We want the mean nearest-neighbour distance of Li2NbBiO6 (R3) to be 2.0636 Å, within 0.0020 Å. The question is which biaxial strain in the (0001) plane gives this. Calculations with PBE in VASP 6.6.1 answer it. Only the following settings can be computed: 0, +1.2, +2.4 and +3.6 %.

At 0 %, the first calculation gives 2.0307 Å.

We have a value that is too low. It is known that stretching a crystal usually moves its atoms apart. This points to +2.4 % as the next setting. That run gives 2.0515 Å.

Fit a straight line to the last two points. The target falls at about +3.8 %. So the next run is at +3.6 %. It gives 2.0625 Å.

This is within the tolerance, so the search ends.